Reaching a target volume per atom in SrNbO3 (cubic perovskite) by adjusting the share of Nb replaced by Zr

This section asks what share of Nb replaced by Zr brings the volume per atom of SrNbO3 (cubic perovskite) to 14.5 Å³. A tolerance of 0.1 Å³ applies, and the calculations use PBE in the unnamed plane-wave code. The accessible settings are limited to 0, 33.3, 66.7 and 100 %.

A first run at 0 % gives 13.4 Å³.

The first run used an extreme setting, and its value was too low. Only settings on one side therefore remain. The next run uses 33.3 %. It gives 13.8 Å³.

Drawing a straight line through the two latest points places the target near 92 %. The run is made at 100 %, the nearest available setting, and gives 14.5 Å³.

The target of 14.5 Å³ is thus met within the tolerance. The search ends after three runs.

Table 1 gathers the runs described in this section. Each row corresponds to one run, in the order performed.

| share replaced (%) | volume per atom (Å³) |
|---|---|
| 0 | 13.4 |
| 33.3 | 13.8 |
| 100 | 14.5 |